Which of 12 crystals that contain magnesium has a density of 3.93 g/cm³, to within 0.10 g/cm³? To answer this, candidates are calculated one after another with PBE+D3 in SIESTA 5.4.2. Known values of the mean atomic mass are listed for each candidate in the table below.

```
candidate   structure  mean atomic mass (u)
MgO         rock salt                    20
MgZnO2           Cmmm                    30
MgZn2CdO4      I4/mmm                    41
MgZn2CdO4        P4mm                    41
MgZn2PbTe4      P-4m2                   109
MgZn2CdO4      P4/mmm                    41
BaCaMg4Bi4       P2/m                   111
MgHgBr4         P-4m2                    91
Mg2SiGeN4          Pc                    26
Mg3SiSn2N6       P31m                    35
CaMgF4           Cmcm                    23
MgAl2O4        spinel                    20
```

In earlier results for crystals that contain magnesium, the crystals with a higher mean atomic mass mostly also have a higher density. The search makes use of this.

1. For MgZn2CdO4 (I4/mmm), the first candidate, the density comes out as 6.31 g/cm³.
2. As the result exceeds the target, the next candidate should have a lower mean atomic mass. MgAl2O4, at 20 u, is chosen and yields 3.47 g/cm³.
3. According to a linear estimate based on the last two results, the target corresponds to a mean atomic mass of about 23 u. CaMgF4, at 23 u, is the closest candidate remaining and gives 2.88 g/cm³.
4. Against the expected tendency, CaMgF4 gives a value further from the target. This shows that the mean atomic mass alone does not determine the outcome, and the search proceeds. Since the result is too low, the search moves to a higher mean atomic mass. The candidate Mg3SiSn2N6, whose mean atomic mass is 35 u, gives 4.42 g/cm³.
5. A linear estimate from the two latest results gives a mean atomic mass of approximately 31 u. Of the candidates not yet calculated, MgZnO2 lies nearest at 30 u, and it yields 3.97 g/cm³.

The search among the crystals is therefore complete, with this crystal meeting the target of 3.93 g/cm³.